Candidates for a target minimum direct gap among crystals of 5 elements

Question: which of 11 crystals of 5 elements has a minimum direct gap of 5.2 eV, within 0.1 eV? The minimum direct gap is calculated with PBE in CP2K, one candidate at a time. Lattice parameters and atomic positions come from an earlier relaxation with LDA.

Known mean atomic mass of the candidates:

```
candidate      structure  mean atomic mass (u)
BaSrZrTiO6          Pmmm                    46
BaSrTiSnO6          Pmmm                    49
LaLuScAlO6            R3                    48
Li2SnBiAsS6           P3                    55
BaSrTiSnO6          Pmm2                    49
HfSiGeSnO8         I-4m2                    44
SrCaTi4Pb2O12     I4/mmm                    46
ZrHfSiGeO8         I-4m2                    42
ZrSnPb2S2O4         I4/m                    75
Na2SnBiAsS6           P3                    58
BaSrTiSnO6         F-43m                    49
```

Among crystals of 5 elements, a higher mean atomic mass mostly goes with a smaller minimum direct gap, according to earlier results. The choice of the next candidate follows this trend.

Run 1: Na2SnBiAsS6, minimum direct gap 1.5 eV. This is too low, so a crystal with a lower mean atomic mass is next: HfSiGeSnO8, with a mean atomic mass of 44 u. It gives 2.6 eV. Since the result falls short of the target, the search turns to ZrHfSiGeO8, whose mean atomic mass is lower, at 42 u. Its result is 5.2 eV. This is within the tolerance of the target, so this crystal is the one sought.